**Search among crystals of space group P-43m that contain selenium for a given density**

Aim: to find which of 14 crystals of space group P-43m that contain selenium has a density of 3.0 g/cm³, within 0.1 g/cm³. The density is calculated with r2SCAN in VASP, one candidate at a time.

The mean atomic mass of each candidate is already known and is listed below.

```json
[
  {"candidate": "Cd4TeSe3", "mean atomic mass (u)": 102},
  {"candidate": "NbCu3Se4", "mean atomic mass (u)": 75},
  {"candidate": "VCu3Se4", "mean atomic mass (u)": 70},
  {"candidate": "Zn3BeSe4", "mean atomic mass (u)": 65},
  {"candidate": "ZnBe3Se4", "mean atomic mass (u)": 51},
  {"candidate": "Mg4Se3S", "mean atomic mass (u)": 46},
  {"candidate": "Zn4TeSe3", "mean atomic mass (u)": 78},
  {"candidate": "Mg3BeSe4", "mean atomic mass (u)": 50},
  {"candidate": "Na3YZnSe4", "mean atomic mass (u)": 60},
  {"candidate": "Y4Sb2Se3", "mean atomic mass (u)": 93},
  {"candidate": "HfTi3Se8", "mean atomic mass (u)": 79},
  {"candidate": "Na5Ag3Se4", "mean atomic mass (u)": 63},
  {"candidate": "Cd4SeS3", "mean atomic mass (u)": 78},
  {"candidate": "Na3CaYSe4", "mean atomic mass (u)": 57}
]
```

Earlier results for crystals of space group P-43m that contain selenium show that those with a higher mean atomic mass mostly have a higher density. This guides the choice of candidates.

First to be calculated is VCu3Se4, with 5.3 g/cm³. Too high. Moving to a lower mean atomic mass, the search takes Mg4Se3S, whose mean atomic mass is 46 u, and obtains 3.0 g/cm³. This is the crystal that was sought, and the search ends.